I looked for the biaxial strain in the (0001) plane that brings the density of states near the Fermi level of HfWN2 (P-6m2) to 0.25 states/eV per atom, within 0.01 states/eV per atom, using PBE in VASP. For reference, the setup only allows runs at -2.4, -1.2, 0, +1.2 and +2.4 %.

The first setting tried is 0 %, which gives 0.29 states/eV per atom. That's too high, and from one run there's no telling which way to go, so the second run is at +2.4 %. It gives 0.39 states/eV per atom.

A straight-line fit to the last two runs points to about -1.0 %. The nearest setting is -1.2 %, with a result of 0.23 states/eV per atom. No setting hits the target here. -1.2 % and 0 % are neighbours, and 0.25 states/eV per atom lies between their results, but neither lands within the tolerance. The closest is -1.2 %, with 0.23 states/eV per atom. A straight line between the two results reaches 0.25 states/eV per atom at about -0.8 %.